Which strain along [001] under uniaxial stress gives HfSi3Ge2N8 (Cm) a density of 6.136 g/cm³, within 0.005 g/cm³? We address this with PET-OMat-S calculations in UPET. Calculations are available only at 0, +0.8, +1.6 and +2.4 %.

We begin with 0 %, which gives 6.201 g/cm³. The result to date is too high. The next step follows from the fact that stretching a crystal usually lowers its density. Setting +0.8 % gives 6.167 g/cm³. We draw a straight line through the last two results. It reaches the target at about +1.53 %. At +1.6 %, the nearest option, we obtain 6.133 g/cm³. The target, 6.136 g/cm³, is thus met within the tolerance. In total the search took three runs.